Our question concerns Li3Sb (Fm-3m): what share of Sb replaced by Bi brings its Debye temperature to 329.03 K, give or take 4.00 K? To find out, we run PET-OMAD-S calculations in UPET 0.3.1. You are limited to the settings 0, 33.3, 66.7 and 100 %, and no runs can be made at values in between.

Our first run is at 66.7 %, and it comes out at 262.59 K. That is below the target, but one point is not enough to know in which direction to move. A second run at 33.3 % gives 290.79 K. The result improved but did not reach the target, so we continue to 0 %, where the calculation gives 326.88 K. The result is within the accepted tolerance, so we can stop.

The following table gathers the runs just described, keeping the order in which they were done.

```
share replaced (%)	elastic Debye temperature (K)
66.7	262.59
33.3	290.79
0	326.88
```